Here we have 10 crystals that contain cadmium, and we look for one with a formation energy of -0.1290 eV/atom, within 0.0300 eV/atom. The formation energy is calculated for one candidate at a time with PBE in VASP. Each candidate's mean nearest-neighbour distance is known from earlier calculations, as shown in this table:

| candidate | mean nearest-neighbour distance (Å) |
|---|---|
| Mg3Cd3Se5S (P31m) | 2.5787 |
| Cd3HgSe2S2 (Pm) | 2.6072 |
| Cd3HgSe4 (P-43m) | 2.6896 |
| Cd3PbSeS3 (P3m1) | 2.6269 |
| ZnCdSn2O4 (P4mm) | 2.1646 |
| Cd4SeS3 (Amm2) | 2.5825 |
| Cd2TeS (P4/mmm) | 2.9257 |
| Zr2Cd (I4/mmm) | 3.0917 |
| Cd2Sn2TeSeS2 (Pmm2) | 2.8234 |
| Mg2Cd3SeS4 (R3m) | 2.5191 |

We can use a trend seen in earlier results for crystals that contain cadmium. Those with a larger mean nearest-neighbour distance mostly have a higher formation energy, which tells us where to look.

We begin with Mg3Cd3Se5S, and the result is -0.9510 eV/atom. That is too low, so next we try a crystal with a larger mean nearest-neighbour distance: Zr2Cd, whose mean nearest-neighbour distance is 3.0917 Å. It gives -0.1227 eV/atom. This crystal meets the target of -0.1290 eV/atom, so no more candidates need to be checked. In total the search took two runs.